The task is to find the biaxial strain in the (001) plane at which the mean nearest-neighbour distance of AlGa2Sb2As (Imm2) reaches 2.558 Å, to within 0.002 Å. Calculations with r2SCAN in VASP are used to answer it. The settings that can be calculated are -3, -2, -1 and 0 %. Values in between cannot be run.

A first calculation at 0 % yields 2.572 Å. With the current result too high, the search moves to -1 %, because stretching a crystal usually moves its atoms apart. The new value is 2.562 Å.

That was in the right direction but short of the target. Going further, to -2 %, gives 2.552 Å. The bracketing settings -2 % and -1 % are neighbours, and neither brings the result within tolerance of the target, which is 2.558 Å. Of the two, -1 % is closer, at 2.562 Å. A linear fit between them meets the target at approximately -1.4 %.